### Finding the biaxial strain in the (0001) plane that gives Ga3InTe4 (P3m1) the right density

At what biaxial strain in the (0001) plane does Ga3InTe4 (P3m1) arrive at a density of 5.855 g/cm³, give or take 0.020 g/cm³? The search below answers this with LDA calculations in SIESTA. Because runs can only be performed at -2, -1, 0, +1 and +2 %, the question comes down to choosing among these settings.

The search begins at +2 %, where the result is 5.547 g/cm³. So far the result is too low. Physics offers a guide here: stretching a crystal usually lowers its density. Following that hint, the next run uses 0 % and yields 5.691 g/cm³. A linear estimate from the last two runs points to roughly -2.3 %, so the next run uses the nearest available setting, -2 %, and yields 5.848 g/cm³. The run at -2 % gives 5.848 g/cm³, close enough to 5.855 g/cm³. The search is complete.